Finding the share of Ge replaced by Ga at which GeTe (sheet) reaches the wanted film height

I wanted to find the share of Ge replaced by Ga at which GeTe (sheet) has a film height of 3.133 Å (tolerance 0.009 Å), so I ran UPET with PET-OMAD-S at several settings. Any run I do has to be at one of 0, 5.56, 12.5 and 25 %, as no other settings are possible.

The first calculation was at 12.5 %. It came out at 3.165 Å. That is too high, and from one run I couldn't tell which way to go, so I tried 5.56 % next. It gave 3.138 Å. That falls within the tolerance, so I did not need further runs. It took two runs in all.